Which of 11 crystals of four elements has a mean nearest-neighbour distance of 2.04 Å, within 0.02 Å? The mean nearest-neighbour distance is calculated with PBE in VASP, one candidate at a time. The mean atomic mass of each candidate is known in advance, as the table shows:

<table>
<tr><th>candidate</th><th>mean atomic mass (u)</th></tr>
<tr><td>GaNi2Cu2Ag3 (Pmmm)</td><td>79.73</td></tr>
<tr><td>Hf2CoPt3Si4 (C222)</td><td>111.35</td></tr>
<tr><td>Hf2NbAl3C6 (C2)</td><td>50.24</td></tr>
<tr><td>Ga2In3AsN6 (P3m1)</td><td>53.57</td></tr>
<tr><td>Mg2Zn2CdO5 (Cm)</td><td>37.18</td></tr>
<tr><td>LaSc2AlO6 (R3)</td><td>35.18</td></tr>
<tr><td>CsRbCl2O6 (R3m)</td><td>38.53</td></tr>
<tr><td>Sr2ZrHfO6 (P4/mcc)</td><td>54.09</td></tr>
<tr><td>TaNb5Al4Mo6 (C2)</td><td>83.07</td></tr>
<tr><td>AlCu2IN2 (I-4m2)</td><td>51.50</td></tr>
<tr><td>Hf5P3CN (Cm)</td><td>101.14</td></tr>
</table>

The choice of candidates draws on a trend seen in crystals of four elements. There, a higher mean atomic mass mostly goes with a larger mean nearest-neighbour distance. The search opens with GaNi2Cu2Ag3. Its mean nearest-neighbour distance is 2.62 Å. This is above the target. A candidate with a lower mean atomic mass should help, and LaSc2AlO6 has one, at 35.18 u. Its result is 2.03 Å. That result is close enough to the target of 2.04 Å. The search ends with this crystal.